# Finding a wanted degree of spin polarisation near the Fermi level among crystals of space group Cmmm

I have 9 crystals of space group Cmmm to choose from and want one with a degree of spin polarisation near the Fermi level of 65.41 %, within 2.00 %. The degree of spin polarisation near the Fermi level is calculated with PBE in SIESTA, candidate by candidate. All structures come from an earlier relaxation with PBEsol.

For every candidate I already know the mean atomic mass, as the following table shows.

```
candidate,mean atomic mass (u)
Fe7Ni,56
VCrO4,28
TaCrS4,60
FeCo3,58
Fe2Ni2O,49
MgCuF4,27
VSeO,49
TaCrO4,49
MnCrO4,28
```

Earlier results for crystals of space group Cmmm show that those with a higher mean atomic mass mostly have a lower degree of spin polarisation near the Fermi level. I use this to guide my choice. First I calculate VSeO, which gives 84.14 %. Too high, so the next candidate should have a higher mean atomic mass. I pick FeCo3, with 58 u, which gives 66.01 %. So this is the crystal the search was after, and I stop here.